Using VASP with PBE+D3(BJ), we vary the biaxial strain in the (010) plane for ZrCl4 (P2/c) until its volume per atom comes to 27.693 Å³, within 0.050 Å³. Only the settings -0.75, 0, +0.75 and +1.5 % can be computed, and the search is restricted to them.

Starting from 0 %, the calculation returns 27.555 Å³.

The current result is too low, and stretching a crystal usually gives it more volume. The search accordingly continues with +0.75 % and obtains 27.820 Å³.

Between the neighbouring settings 0 % and +0.75 %, the result passes 27.693 Å³, but neither setting lands within the tolerance. The best available is +0.75 %, which gives 27.820 Å³. Interpolating linearly between the two results gives an estimate of about +0.39 %.